We want to know the pressure at which Ni2Cu3AgSn2 (Amm2) has a change in volume per atom of -6.052 %, to within 0.300 %. The runs below were done with MACE-MPA-0 in MACE. Calculations are available only at the following settings: 4, 8, 12 and 16 GPa.

The search begins with a run at 16 GPa. The result is -9.989 %.

The first run was made at an extreme setting, and the result was below the target. Only one side of the range is left to try. With 8 GPa the value is -5.884 %.

This meets the target within the tolerance. In total the search took two runs.

An interpolation between the runs suggests that exactly -6.052 % corresponds to about 8.33 GPa.